**Tuning the electron affinity of MgCdTe2 (I-42d) by thickness of a film with (110) faces**

For MgCdTe2 (I-42d), the thickness of a film with (110) faces is sought at which the electron affinity equals 3.60 eV within 0.02 eV. All runs use PBEsol in VASP 6.6.1. The data cover the settings 4.6, 6.9, 9.1 and 11.4 Å and no others.

Starting at 11.4 Å yields 3.69 eV.
Too high a value at the very first setting, which lies at one end of the range, leaves settings on one side only. Of these, 9.1 Å is tried next and gives 3.64 eV.
Moving further in the same direction, to 4.6 Å, gives 3.29 eV.
Between 4.6 Å and 9.1 Å the target must be crossed. At 6.9 Å, in that interval, the result is 3.60 eV.
Here the result is close enough to 3.60 eV to fall within the tolerance, which ends the search.

In the table that follows, each run is given in the order it was carried out.

| thickness (Å) | electron affinity (eV) |
|---|---|
| 11.4 | 3.69 |
| 9.1 | 3.64 |
| 4.6 | 3.29 |
| 6.9 | 3.60 |